Among 10 crystals of space group Pm-3m, which has a shear modulus of 114 GPa, within 3 GPa? To find out, we calculated the shear modulus of one candidate at a time with r2SCAN in VASP 6.6.1.

The following table lists the mean nearest-neighbour distance of each candidate, taken from earlier calculations.

| candidate | mean nearest-neighbour distance (Å) |
|---|---|
| SrB6 | 1.90 |
| K8SeS3 | 3.23 |
| Sc3AlSi | 2.69 |
| Sr3BiN | 2.83 |
| GaIn3N4 | 2.29 |
| Sr3PbO | 2.80 |
| Sc3PbC | 2.47 |
| Sc3AlC | 2.44 |
| Sc3AlGe | 2.71 |
| Zr3TiN4 | 2.26 |

Earlier results for crystals of space group Pm-3m show that those with a larger mean nearest-neighbour distance mostly have a lower shear modulus. We use this to guide the choice of candidates.

We started with Zr3TiN4, which gives 165 GPa.

The value lies above the target. A crystal with a larger mean nearest-neighbour distance is therefore next: Sc3AlSi, whose mean nearest-neighbour distance is 2.69 Å. It gives 45 GPa.

A straight line through the last two results puts the target at a mean nearest-neighbour distance of about 2.44 Å. Of the candidates left, Sc3AlC comes nearest (2.44 Å), and it gives 90 GPa.

From the last two results, a straight line suggests a mean nearest-neighbour distance of about 2.31 Å. The nearest candidate still available is GaIn3N4, with 2.29 Å, and its result is 112 GPa.

This crystal is the one we were looking for, and the search ends here.